**Which of the crystals that contain tungsten comes closest to the wanted phonon-limited resistivity at 300 K**

This search runs through 10 crystals that contain tungsten to find a phonon-limited resistivity at 300 K of 17.85 μΩ cm, allowing 0.50 μΩ cm. Calculations with PBEsol in ABINIT 10.8.3 are done for one crystal at a time.

The table lists the Fermi velocity of each candidate, taken from earlier calculations.

| candidate | structure | mean Fermi velocity (×10⁵ m/s) |
|---|---|---|
| WMoC2 | P-6m2 | 5.47 |
| TaW2Mo | Heusler | 7.86 |
| W2SiC | P-6m2 | 4.88 |
| TaNb2W | Heusler | 6.31 |
| NbWMo2 | F-43m | 7.30 |
| ZrWN | P3m1 | 6.30 |
| TaNbW2 | Heusler | 7.06 |
| WMo | CsCl type | 6.42 |
| HfWSi | P3m1 | 3.54 |
| WP | NiAs type | 7.07 |

Earlier results for crystals that contain tungsten show that those with a higher Fermi velocity mostly have a lower phonon-limited resistivity at 300 K. This guides the choice. The first candidate is WMo. Its phonon-limited resistivity at 300 K comes out as 6.11 μΩ cm. To raise the value, a candidate with a lower Fermi velocity is taken: WMoC2, at 5.47 ×10⁵ m/s. The result is 9.27 μΩ cm. The value lies below the target. Next comes W2SiC, which has a lower Fermi velocity, namely 4.88 ×10⁵ m/s, and gives 17.76 μΩ cm. The result matches the target of 17.85 μΩ cm within the tolerance. This crystal is the one looked for.